## Data for crystals of space group I-42m: locating a given minimum direct gap

The aim is to find which of 11 crystals of space group I-42m has a minimum direct gap of 4.33 eV, to within 0.10 eV. The minimum direct gap is calculated with LDA in GPAW 26.7.0, one candidate at a time. The structures used had previously been relaxed with PBEsol. Each candidate is listed below together with its mean atomic mass, which is already known.

| candidate | mean atomic mass (u) |
|---|---|
| SrZrAl2O6 | 32.9 |
| SrCaTi2O6 | 31.9 |
| ZrHf3O8 | 62.9 |
| CaLi2GeO4 | 23.8 |
| RbLaSn2O6 | 55.8 |
| KLaTi2O6 | 37.0 |
| TiCu2HgS4 | 63.0 |
| CsLaSn2O6 | 60.5 |
| K3NbO8 | 28.2 |
| Na3NbO8 | 24.2 |
| KLaSn2O6 | 51.1 |

Previous work on crystals of space group I-42m shows that a higher mean atomic mass usually goes with a smaller minimum direct gap. Within crystals of space group I-42m, this serves as a guide when choosing which candidate to calculate.

The first calculation, for SrZrAl2O6, yields 2.80 eV.

That falls short, so the next candidate is CaLi2GeO4, with a lower mean atomic mass of 23.8 u. The calculation gives 4.38 eV.

The crystal sought has therefore been found, after two runs.